Using VASP with PBE+D3(BJ), we determined which biaxial strain in the (0001) plane brings the density of In4Te2SeS (P3m1) to 5.552 g/cm³, allowing a deviation of 0.010 g/cm³. Runs are available at -1.5, -0.75, 0, +0.75 and +1.5 % and at no other settings.

The initial setting of 0 % results in 5.451 g/cm³. Given that stretching a crystal usually lowers its density, and that the value found so far is too low, the search continues at -0.75 %. The result there is 5.501 g/cm³. A straight line through the last two runs reaches the target at about -1.51 %. The nearest available setting is -1.5 %, which gives 5.556 g/cm³. The search therefore ends at -1.5 %, with 5.556 g/cm³, after three runs.